## Matching a wanted maximum gap near the Fermi level within indium-doped crystals

Using the unnamed code with r2SCAN, we calculate the maximum gap near the Fermi level of 8 indium-doped crystals one by one until one comes to 1.2 eV, within 0.1 eV.

Known values of the distance to the site's neighbours, from earlier calculations, are as follows:

```
candidate,crystal structure,defect,mean distance to neighbours (Å)
SiGe,P1,"In-doped, cell of 48 atoms",2.5516
CaSc2O4,Cmcm,"In-doped, cell of 42 atoms",2.2814
ZrO2,P2_1/c,"In-doped, cell of 48 atoms",2.2244
Mg2SiGeO6,R3,"In-doped, cell of 40 atoms",2.1039
GeS2,Fdd2,"In-doped, cell of 36 atoms",2.4718
SnPbSeS,R3m,"In-doped, cell of 28 atoms",2.9607
BaAu2SnS4,C222_1,"In-doped, cell of 32 atoms",2.4905
CaV2O5,Pmmn,"In-doped, cell of 32 atoms",1.9613
```

Among indium-doped crystals, a larger distance to the site's neighbours has mostly gone with a smaller maximum gap near the Fermi level in earlier results, and the search uses this as a guide. The calculation for In-doped Mg2SiGeO6, the first candidate, yields a maximum gap near the Fermi level of 4.7 eV. Since the value is above the target, we turn to In-doped SiGe, with a larger distance to the site's neighbours of 2.5516 Å. It returns 0.5 eV. A linear estimate from the last two results gives a distance to the site's neighbours of about 2.4770 Å. The closest remaining candidate is In-doped GeS2, at 2.4718 Å, which yields 2.7 eV. From the last two results, a linear estimate points to a distance to the site's neighbours of roughly 2.5262 Å. Among those left, In-doped BaAu2SnS4 is closest with 2.4905 Å. It returns 1.2 eV. This is within the tolerance, so this crystal is the one sought.